The question for this part of the work was at what biaxial strain in the (001) plane the volume per atom of Zr5Hf5Pt6 (Amm2) comes to 19.31 Å³, within 0.01 Å³. We answered it with PBEsol calculations in VASP 6.6.1. Only the settings 0, +0.5, +1 and +1.5 % were available for runs, and no values between them have been computed.

The first run, at 0 %, gave 19.03 Å³. Since stretching a crystal usually gives it more volume, and the value found so far was too low, the search shifted to +1 %, where the result was 19.22 Å³. A linear estimate from the latest two points places the target at roughly +1.47 %, and the run at the nearest setting, +1.5 %, returned 19.31 Å³. This lies within the tolerance, so the search ended here after three runs.